**Search over pressure for a chosen minimum optical phonon frequency of H3C3S (P2_1/c)**

The task is to find the pressure at which the minimum optical phonon frequency of H3C3S (P2_1/c) reaches 27.17 cm⁻¹, within 1.00 cm⁻¹. Each run is an r2SCAN+D3(BJ) calculation in the unnamed plane-wave code. The workflow accepts 0, 2, 4, 6 and 8 GPa as settings and no others.

The search starts at 0 GPa, where the result is 18.83 cm⁻¹.

Only settings on one side of the first run remain, since that run sat at the end of the range and fell below the target. Running 2 GPa gives 27.09 cm⁻¹.

The result matches the target 27.17 cm⁻¹ within the tolerance, so no further runs are needed.